The aim is to find the share of Al replaced by In at which the bulk modulus of AlN (zinc blende) reaches 199.52 GPa, within 4.00 GPa. Calculations with PET-OMat-S+D3(BJ) in UPET 0.3.1 are used to answer this. Runs can be carried out at 0, 25, 50, 75 and 100 %, and at no other settings.

Starting at 75 %, the calculation returns 141.90 GPa. The value is too low. Since one run alone does not indicate the direction, a second calculation follows at 100 %, yielding 126.36 GPa. Reversing direction after the wrong step, the next run is made at 50 % and yields 160.23 GPa. Further along in the same direction, at 25 %, the calculation gives 181.13 GPa, as the previous step was too short. From a straight line through the latest two points, the target is expected at about 3 %. The next run therefore uses 0 %, the closest available setting, and yields 198.25 GPa. With this value inside the tolerance, no further runs are needed.